For Be2C (antifluorite), the task is to find the biaxial strain in the (001) plane at which the mean nearest-neighbour distance comes to 1.8876 Å, give or take 0.0020 Å. The runs were done with PET-OMAD-S in UPET 0.3.1. Since the calculations can only be done at -1.6, -0.8, 0, +0.8 and +1.6 %, the question really comes down to which of these settings gets closest.

The first run, at -1.6 %, gives 1.8493 Å. The current result is too low, and stretching a crystal usually moves its atoms apart. Putting those two together, the next setting to try was 0 %. It gave 1.8684 Å. A straight line through the last two runs reaches the target at about +1.61 %. The nearest setting available is +1.6 %, which gives 1.8878 Å. This is close enough to the target of 1.8876 Å, and the search ends after three runs.

Below are all the runs described above, listed in the order I made them.

| strain (%) | mean nearest-neighbour distance (Å) |
|---|---|
| -1.6 | 1.8493 |
| 0 | 1.8684 |
| 1.6 | 1.8878 |